# Selecting among crystals of space group P-3m1 that contain oxygen by minimum direct gap

The question is which of 11 crystals of space group P-3m1 that contain oxygen has a minimum direct gap of 2.17 eV, within 0.10 eV. The minimum direct gap is calculated with PBE in the unnamed plane-wave code, for one candidate at a time.

Below, the formation energy of each candidate is given. All values stem from earlier calculations.

| candidate | formation energy (eV/atom) |
|---|---|
| Zr2HfO6 | -3.357 |
| ScAlCu2O4 | -2.139 |
| La2YAl3O9 | -3.229 |
| LuYAl2O6 | -3.214 |
| La2O3 | -3.396 |
| Sr3ZrSn2O9 | -2.534 |
| V2In4O7 | -1.686 |
| ZrGe3Sn2O9 | -1.414 |
| La2ScAl3O9 | -3.107 |
| ScInCu2O4 | -1.736 |
| Sr3CaNb2O9 | -2.913 |

Among crystals of space group P-3m1 that contain oxygen, the formation energy and the minimum direct gap mostly move in opposite directions. So a higher formation energy points to a smaller minimum direct gap. This guides the next choice. V2In4O7 is the first candidate. Its minimum direct gap is 0.82 eV. This is too low. So the next candidate should have a lower formation energy. It is Sr3ZrSn2O9, with a formation energy of -2.534 eV/atom. It gives 3.09 eV. A straight line through the last two results puts the target at a formation energy of about -2.190 eV/atom. Of the candidates left, ScAlCu2O4 comes nearest, at -2.139 eV/atom. It gives 2.27 eV. That matches the target. No further crystal needs to be checked.